The task is to find the pressure that puts the mean nearest-neighbour distance of CuSn (NiAs type) at 2.5565 Å, with a tolerance of 0.0040 Å. We calculate with PBE, using GPAW. The available settings are 0, 3, 6 and 9 GPa. There are no runs at any other setting.

We start at 0 GPa. That gives 2.6383 Å. Current value: too high. The physics says that pressure usually brings the atoms closer together, so the next setting is 3 GPa, and it yields 2.6076 Å. A straight line through the last two runs reaches the target at about 8.0 GPa. The nearest available setting is 9 GPa, which gives 2.5593 Å. Inside the tolerance. The search finishes after three runs.